This study identifies, by calculation, the biaxial strain in the (001) plane required for the density of LaAlO3 (cubic perovskite) to equal 6.90 g/cm³ within 0.02 g/cm³. All runs use PBEsol+D3(BJ) as implemented in SIESTA 5.4.2. Runs are available exclusively at -2, -1, 0, +1 and +2 %, and no intermediate settings were examined.

The first calculation, at 0 %, gives 6.71 g/cm³.

The present value is too low. Because stretching a crystal usually lowers its density, the appropriate next setting is -1 %, and this yields 6.80 g/cm³.

A linear estimate from the two latest runs gives approximately -2.1 %. Running at the nearest available setting, -2 %, yields 6.89 g/cm³.

This value meets the target within the tolerance, and no further calculations are required.